The band gap of Mg3Al2N4 (C2/c) is to be brought to 2.877 eV, within 0.006 eV, by a suitable choice of biaxial strain in the (010) plane. The calculations use PBE+D3(BJ) in GPAW. Structural relaxation had been done earlier, with PBEsol. Calculations can be run only at the settings -2.25, -1.5, -0.75 and 0 %, so the answer has to be taken from among these values.

Starting at 0 %, the calculation gives 2.834 eV. The search began at the edge of the available settings, where the result came out too low. This leaves one direction open, and the run with -1.5 % gives 2.921 eV.

Following a straight line through the last two runs, the target lies near -0.74 %. The next run uses -0.75 %, the nearest setting, and gives 2.879 eV. This is within the tolerance of the target, so the search ends after three runs.